I looked for a crystal among 13 crystals that contain hafnium with a formation energy of −1.3039 eV/atom within 0.1000 eV/atom, calculating one candidate at a time with PBE in GPAW 26.7.0. For each candidate, the mean nearest-neighbour distance is known from previous calculations:

\begin{tabular}{lrr}
\hline
candidate & structure & mean nearest-neighbour distance (Å) \\
\hline
HfTaMoC3 & C2/c & 2.2176 \\
Sc3HfAl2Ga2 & C2/m & 2.9541 \\
ZrHfTi2S8 & Cmm2 & 2.3992 \\
Hf3SnO8 & Cmmm & 2.2035 \\
HfWC & Pnma & 2.1738 \\
HfNiSiGe & Pm & 2.4698 \\
Ba2HfTiO6 & P4/mmm & 2.2025 \\
HfTaSi2Ge2 & C2 & 2.6418 \\
HfTiPb2O6 & R3m & 2.0735 \\
MgHfAl2O6 & Imm2 & 1.9254 \\
ScHfV2Al4Sb4 & C222 & 2.7879 \\
Hf2NbVSi4 & Pmmm & 2.6350 \\
HfTa2NbV2C4 & Pc & 2.1461 \\
\hline
\end{tabular}

Earlier results for crystals that contain hafnium point to a rule that holds for most of them: a larger mean nearest-neighbour distance goes with a higher formation energy. The candidates were picked on that basis.

I started with HfTaSi2Ge2. Its formation energy comes out as −0.3809 eV/atom. The result is above the target, so I took ZrHfTi2S8, with a smaller mean nearest-neighbour distance of 2.3992 Å. It gives −1.3107 eV/atom. So this crystal is the one that was wanted, and no further candidates need to be checked.